The bulk modulus of crystals of three elements and a search for a target value

The question here is which of 14 crystals of three elements has a bulk modulus of 198.2 GPa, within 10.0 GPa. The bulk modulus is calculated one candidate at a time with PBEsol in the unnamed plane-wave code.

For each candidate, the volume per atom has been calculated before, and the values are given in the table below.

| candidate | structure | volume per atom (Å³) |
|---|---|---|
| NaLi2C3 | Imm2 | 14.3 |
| AgPN2 | I-42d | 10.9 |
| TiAl4Mo | Amm2 | 15.2 |
| Sr3Si2P4 | C2/c | 24.4 |
| YSc2N3 | P2_1/m | 12.2 |
| Fe2SiGe3 | I4mm | 13.6 |
| Hf2Ta3C5 | Immm | 11.4 |
| HfTa3C4 | Pm-3m | 11.2 |
| MgZn4O5 | R3m | 11.8 |
| MnZnF6 | Fm-3m | 13.8 |
| TaSiC2 | P6_3mc | 12.2 |
| LaTaO4 | P2_1 | 12.5 |
| BaRuO3 | cubic perovskite | 12.5 |
| Ag2AuSb | P3m1 | 19.2 |

Among crystals of three elements, the bulk modulus has mostly been found to decrease as the volume per atom becomes larger in earlier results, so this helped decide which candidate to try next.

For the first candidate, LaTaO4, the calculated bulk modulus is 162.5 GPa. Since the result is below the target, a crystal with a smaller volume per atom is chosen next. This is AgPN2, whose volume per atom is 10.9 Å³, and it gives 198.9 GPa. This result is close enough to the target of 198.2 GPa, so the search ends with this crystal after two runs.